There are 8 crystals of space group R-3 to choose from. We want an elastic constant C33 of 305 GPa, with a tolerance of 8 GPa. CP2K computes one candidate at a time with PBEsol. The table gives the volume per atom for each candidate. These values come from earlier calculations.

\begin{tabular}{lr}
\hline
candidate & volume per atom (Å³) \\
\hline
CdSnO3 & 13.4 \\
PdSnBr6 & 28.5 \\
AlGaSe3 & 21.3 \\
AlGaS3 & 17.8 \\
CaHgC2O6 & 12.4 \\
Al3InO6 & 10.6 \\
CaSnO3 & 13.8 \\
Al3GaO6 & 9.6 \\
\hline
\end{tabular}

Earlier results for crystals of space group R-3 show a pattern. Those with a larger volume per atom mostly have a lower elastic constant C33. This guides the choice.

First candidate: Al3InO6, with an elastic constant C33 of 287 GPa.

Too low. The next candidate needs a smaller volume per atom. We take Al3GaO6, at 9.6 Å³. The result is 300 GPa.

This crystal fits. The search is complete after two runs.